## Maximum zone-centre phonon frequency without LO shift as a selection criterion for crystals that contain iridium

A crystal is sought among 10 crystals that contain iridium whose maximum zone-centre phonon frequency without LO shift lies within 10.0 cm⁻¹ of 218.3 cm⁻¹. The candidates are calculated in turn with PBE, run in SIESTA.

For each candidate, the table lists the mean nearest-neighbour distance obtained in earlier calculations.

| candidate | mean nearest-neighbour distance (Å) |
|---|---|
| IrRuSi2 (P4/mmm) | 2.57 |
| YIr2Si2 (I4/mmm) | 2.56 |
| Cu2Ir (CdI2 type) | 2.58 |
| NiIrSi2 (Pmn2_1) | 2.37 |
| YIr2 (cubic Laves) | 2.83 |
| CuIr (P4/mmm) | 2.66 |
| TiAlIrRu (P4mm) | 2.63 |
| ScIr3 (Cu3Au type) | 2.79 |
| IrRu (WC type) | 2.69 |
| Ir3W (Cu3Au type) | 2.75 |

For crystals that contain iridium, earlier results suggest that a larger mean nearest-neighbour distance usually comes with a lower maximum zone-centre phonon frequency without LO shift, so the choice follows that trend.

First, YIr2Si2 is calculated, with a maximum zone-centre phonon frequency without LO shift of 491.6 cm⁻¹. This is too high, so a crystal with a larger mean nearest-neighbour distance is taken next: YIr2, with 2.83 Å. It gives 221.4 cm⁻¹. The search ends here after two runs: this crystal meets the target.